## Searching over biaxial strain in the (001) plane for a target minimum direct gap in ZrGeO4 (I4_1/a)

For ZrGeO4 (I4_1/a), we look for the biaxial strain in the (001) plane that gives a minimum direct gap of 4.7 eV (within 0.1 eV). Calculations with LAK in VASP will tell us. All structures had already been relaxed with r2SCAN. The calculations here used those structures. The available settings are 0, +1.5, +3 and +4.5 %. No values in between can be computed here.

Our starting point is +3 %. There the value is 4.4 eV. The result lies below the target. One run gives no direction, so we test +4.5 %. That gives 4.1 eV. Draw a straight line through the last two runs. It reaches the target at about +1.5 %. The nearest available setting is +1.5 %. It gives 4.7 eV. This is within the tolerance, and the search ends. In total we made three runs.